Goal: pick, from 10 crystals of space group Pmm2 that contain carbon, a crystal with a formation energy of −0.23 eV/atom within 0.04 eV/atom. The formation energy comes from PBE runs in VASP, one candidate at a time. Earlier calculations supply the volume per atom for every candidate. The table collects these values.

| candidate | volume per atom (Å³) |
|---|---|
| Er4Ni2C5 | 13.79 |
| TaVCN | 10.17 |
| VGeSnC | 19.09 |
| Lu4Ni2C5 | 13.24 |
| TaVSnC | 17.48 |
| TaNbC2 | 11.63 |
| TiTaC2 | 11.30 |
| NaLi3C4 | 13.49 |
| ZrGeSnC | 21.55 |
| RuW2MoC4 | 10.33 |

Within crystals of space group Pmm2 that contain carbon, a larger volume per atom mostly means a higher formation energy, as earlier results show. This trend steers the selection. The search begins with VGeSnC. Its formation energy comes out at 0.53 eV/atom. That is too high, so the next candidate has a smaller volume per atom: TaNbC2, at 11.63 Å³. It gives −0.22 eV/atom. This crystal meets the target of −0.23 eV/atom, so the search ends after two runs.